Crystals of space group P2_1/c: screening by volume per atom

Which of 8 crystals of space group P2_1/c has a volume per atom of 28.85 Å³, within 0.70 Å³? To answer this, the volume per atom is computed for each candidate in turn, with PET-OMAD-S in UPET. The table below lists each candidate together with its mean atomic mass, which is already known.

| candidate | mean atomic mass (u) |
|---|---|
| MgSiO3 | 20.08 |
| FeTeS | 71.83 |
| AgP2 | 56.61 |
| ScOF | 26.65 |
| TaInSe2S2 | 86.31 |
| BaSnS2 | 80.04 |
| AgSb2 | 117.13 |
| GeSe2O6 | 36.29 |

The choice was guided by a trend found in earlier results for crystals of space group P2_1/c: where the mean atomic mass is higher, the volume per atom is mostly larger as well.

Starting with ScOF, the calculated value is 11.32 Å³.

The value falls short of the target. The next candidate therefore has a higher mean atomic mass: AgSb2, at 117.13 u, which gives 28.64 Å³.

Its value lies within the tolerance, and it is thus the crystal sought.